At what biaxial strain in the (010) plane does the mean nearest-neighbour distance of Ni3Ag2Sn2 (Cm) reach 2.464 Å, within 0.003 Å? We answer this with PBEsol calculations in VASP 6.6.1. We can carry out calculations at -4.5, -3, -1.5 and 0 %, and at no other settings.

At 0 % the result is 2.507 Å. Stretching a crystal usually moves its atoms apart, as is well established. With the value too high, the search moves to -3 % and obtains 2.466 Å. That is within the tolerance of the target, so the search stops here.